### Worked example: tuning the volume per atom of GaInP2 (Pmn2_1) through the strain along [100] under uniaxial stress

The task in this exercise is to find the strain along [100] under uniaxial stress that brings the volume per atom of GaInP2 (Pmn2_1) to 22.37 Å³, to within 0.02 Å³, using PBEsol as implemented in VASP. Calculations are available only at the following settings: -2, -1, 0, +1 and +2 %.

We begin at 0 % and obtain 22.59 Å³.

Recall that stretching a crystal usually gives it more volume. The value so far being too high, the next run takes -2 %, and the result is 22.36 Å³.

With this result inside the tolerance, the search ends after two runs.